Objective: identify which of 11 crystals that contain platinum has a volume per atom of 20.0 Å³, within 0.3 Å³. The volume per atom is calculated for one candidate at a time with PBE+U in VASP 6.6.1. Each candidate is listed with its mean atomic mass, which does not need to be calculated.

| candidate | structure | mean atomic mass (u) |
|---|---|---|
| Gd4MgPt | F-43m | 141 |
| LiCrPt2O4 | P4/nmm | 64 |
| Eu6Ga4Pt13 | Im-3m | 162 |
| LiCoPtF6 | Cc | 42 |
| GdGaPt | Pnma | 141 |
| Li2MnPtO4 | P2/c | 41 |
| CsNiPtF6 | Imma | 56 |
| Cr2PtO5 | Cmcm | 47 |
| GdPt2Rh2 | Fddd | 151 |
| Gd2Pt7SiP3 | I-4m2 | 139 |
| Ho2CoPtO6 | P2_1/c | 68 |

Earlier results for crystals that contain platinum show that those with a higher mean atomic mass mostly have a larger volume per atom. This guides the choice of candidates. Run 1, Cr2PtO5: 12.0 Å³. Since the value falls short of the target, the search moves to a higher mean atomic mass. Gd2Pt7SiP3, at 139 u, gives 17.2 Å³. To raise the result, Eu6Ga4Pt13 is chosen, whose mean atomic mass is higher (162 u). Its value is 20.1 Å³. The search is complete: the crystal sought has been identified after three runs.